The strain along [001] under uniaxial stress required for a target mean nearest-neighbour distance in AlRu (CsCl type)

The aim was to find the strain along [001] under uniaxial stress for which the mean nearest-neighbour distance of AlRu (CsCl type) equals 2.573 Å within 0.001 Å. All runs used PBEsol in VASP. Calculations are available only at the following settings: -4.5, -3, -1.5 and 0 %.

The first run, at 0 %, gives 2.577 Å.

Because stretching a crystal usually moves its atoms apart, a value that is too high indicates on which side the target lies. The next run was therefore made at −3 % and yielded 2.569 Å.

The straight line through the last two points meets the target at roughly −1.5 %. We therefore ran −1.5 %, the nearest available setting, and obtained 2.573 Å.

The result is within the tolerance, so no further runs were required.

All of the calculations discussed in this section are listed below in the order of execution.

| strain (%) | mean nearest-neighbour distance (Å) |
|---|---|
| 0 | 2.577 |
| −3 | 2.569 |
| −1.5 | 2.573 |